For ZnS (P6_3mc), we look for the pressure that gives a density of 4.300 g/cm³ within 0.020 g/cm³, using PBEsol calculations in VASP 6.6.1. Runs are possible only at 0, 2, 4, 6 and 8 GPa, and the search therefore stays within this set.

At 0 GPa, the first calculation yields 4.205 g/cm³. So far the value is too low. We know that pressure raises the density. The next run therefore uses 2 GPa and returns 4.307 g/cm³.

The result meets the target of 4.300 g/cm³ within the tolerance, so the search stops here. The runs bracket 4.300 g/cm³, and interpolation places it at approximately 1.86 GPa.